Reaching a target band gap for TiO2 (rutile) by adjusting the share of Ti replaced by Hf

Which share of Ti replaced by Hf gives TiO2 (rutile) a band gap of 3.549 eV? We accept any result within 0.050 eV. To find out, we run HSE06 calculations in the unnamed code. Keep in mind that only a few settings are available. They are 0, 25, 50, 75 and 100 %.

Let us start with 100 %. The result is 5.653 eV.

The first run sat at one end of the range of settings, and its result came out too high. That leaves settings on one side only. The next run, at 75 %, gives 4.301 eV.

A linear estimate from the last two runs points to about 61 %. We cannot use that exact value. The closest setting is 50 %, and it gives 4.023 eV.

A straight line through the two latest points crosses the target at roughly 7 %. So we go to 0 %, the nearest setting. This gives 3.439 eV.

Runs at 0 % and 50 % enclose the target. The next setting, 25 %, sits between them. It yields 3.575 eV.

This result is within the tolerance. No more runs are needed.